Finding the biaxial strain in the (001) plane that gives HfTi2NbO8 (Cm) a wanted density

At what biaxial strain in the (001) plane does HfTi2NbO8 (Cm) have a density of 5.08 g/cm³, to within 0.01 g/cm³? I find out with calculations in CP2K 2026.2, using PBE. For this question I am restricted to runs at -0.75, 0, +0.75 and +1.5 %.

The run at 0 % comes first and gives 5.13 g/cm³. So far the result is too high. It is known that stretching a crystal usually lowers its density. This points me to +1.5 %, and that run gives 5.04 g/cm³. Drawing a straight line through the two latest results, I expect the target at roughly +0.83 %. The nearest setting I can use is +0.75 %. It gives 5.09 g/cm³. This result lies close enough to 5.08 g/cm³, and the search ends after three runs.